At what biaxial strain in the (0001) plane does the volume per atom of ScGaO3 (R32) reach 10.94 Å³, to within 0.02 Å³? We answer this with calculations using PBE in VASP. The calculations can be carried out only at the following settings: -1, 0, +1 and +2 %.

A first calculation at 0 % yields 11.06 Å³. It is known that stretching a crystal usually gives it more volume. With the present result too high, that points us towards -1 %, and the calculation there gives 10.93 Å³. This is within the tolerance, so the search stops here. By interpolation between the runs made, the value would equal 10.94 Å³ at roughly -0.92 %.